Which of 12 films with (010) faces has an electron affinity of 3.724 eV within 0.100 eV? Candidates are calculated one after the other with HSE06@PBE in GPAW 26.7.0. The crystal structures had been relaxed with PBEsol before these calculations. Values of band gap for each candidate, from earlier calculations, are listed below.

```
candidate	crystal structure	film	band gap (eV)
Li4TaAlO6(010)	Amm2	10.3 Å	5.23
GaAgTeSe(010)	Cc	12.9 Å	1.87
Cd3TeSeS(010)	Cm	6.5 Å	2.37
Al3AsP2(010)	Imm2	5.9 Å	0.82
ZnCd2Te3(010)	Imm2	13.5 Å	2.06
Al6SbAsP4(010)	Cm	17.9 Å	1.21
Ge2BiSbTe5(010)	Cm	12.1 Å	1.02
LiYO2(010)	P2_1/c	9.1 Å	4.42
NaLiS2(010)	C2/m	6.9 Å	2.01
AlGa5P6(010)	Cm	5.8 Å	1.02
BaSnO2(010)	P2_1/c	16.4 Å	2.56
Rb4PdPtC4(010)	C2/m	8.0 Å	1.62
```

In earlier results for films with (010) faces, band gap and electron affinity mostly change in opposite directions. Candidates are chosen accordingly.

First run: Ge2BiSbTe5(010), with an electron affinity of 3.831 eV. The result exceeds the target. The next candidate has a larger band gap: Al6SbAsP4(010) (1.21 eV), which gives 4.248 eV. With Al6SbAsP4(010) the deviation increased, against the expected trend. The band gap alone does not account for the result, so further runs follow. Since the value is above the target, GaAgTeSe(010) is chosen next for its larger band gap of 1.87 eV. It yields 3.951 eV. A linear estimate from the last two results gives a band gap of roughly 2.37 eV. The closest remaining candidate is Cd3TeSeS(010) (2.37 eV), with a result of 3.711 eV. With this result the target of 3.724 eV is met. This is the crystal sought.